Tuning the lattice parameter b of YOs2ReSi2 (Cmmm) by pressure

This entry tracks a search for the pressure that brings the lattice parameter b of YOs2ReSi2 (Cmmm) to 9.0968 Å, within 0.0040 Å, using PET-OMAD-S calculations in UPET 0.3.1. Calculations are available only at the following settings: 0, 1.5, 3, 4.5 and 6 GPa.

The search begins at 0 GPa, which gives 9.1256 Å.
The value so far is too high. Since pressure usually shortens the lattice parameters, the next setting to try is 3 GPa, which gives 9.0848 Å.
A straight line through the last two runs reaches the target at about 2.1 GPa. The nearest available setting is 1.5 GPa, which gives 9.1049 Å.
No setting reaches the target within the tolerance. The target of 9.0968 Å lies between the results for 1.5 GPa and 3 GPa, which are neighbours, but neither is close enough. The nearer one is 1.5 GPa, with 9.1049 Å. A straight line between the two results would hit the target at about 2.1 GPa.

All runs mentioned so far are collected in the following table, in the order they were carried out.

```
pressure (GPa)   b (Å)
0               9.1256
3               9.0848
1.5             9.1049
```